We search 9 sheets that contain hafnium for an electron affinity of 5.31 eV, within 0.05 eV, with one rVV10 calculation in the unnamed code per candidate. Values of mean nearest-neighbour distance for all candidates, taken from earlier calculations, are as follows.

| candidate | form | mean nearest-neighbour distance (Å) |
|---|---|---|
| HfIn2Se3 | single layer | 2.7941 |
| HfSn3S8 | 3 layers | 2.6016 |
| HfW2O8 | 2 layers | 1.8124 |
| HfTiGe2Te8 | 2 layers | 2.7677 |
| HfSe2 | 2 layers | 2.7057 |
| Hf2TiSe4S2 | 2 layers | 2.5850 |
| Zr2Hf3SeS9 | 2 layers | 2.5788 |
| ZrHf2Se4S2 | single layer | 2.6286 |
| HfTiSe2S2 | 2 layers | 2.5228 |

The choice uses the trend found earlier for sheets that contain hafnium: a larger mean nearest-neighbour distance mostly comes with a smaller electron affinity.

ZrHf2Se4S2 comes first and gives 5.13 eV.

The value falls short of the target, so Zr2Hf3SeS9, with a smaller mean nearest-neighbour distance of 2.5788 Å, comes next and gives 5.35 eV.

This crystal matches the target of 5.31 eV within tolerance and is the one sought, found after two runs.